Tuning the volume per atom of Lu2Ge2O5 (P-3m1) by pressure

The task is to find the pressure that brings the volume per atom of Lu2Ge2O5 (P-3m1) to 14.1 Å³ within 0.1 Å³. To this end, calculations were performed with PBE in the unnamed plane-wave code. Calculations can be carried out only at the following settings: 3, 6, 9 and 12 GPa.

The initial run was made at 12 GPa and produced 12.9 Å³. It is established that pressure lowers the volume per atom. Given that the value so far is too low, the next setting to examine is 6 GPa, and its result is 13.6 Å³. A straight line through the last two runs reaches the target at about 1.7 GPa. The nearest available setting is 3 GPa, which gave 14.1 Å³. The run at 3 GPa, with 14.1 Å³, satisfies the target of 14.1 Å³. In total, three runs were made.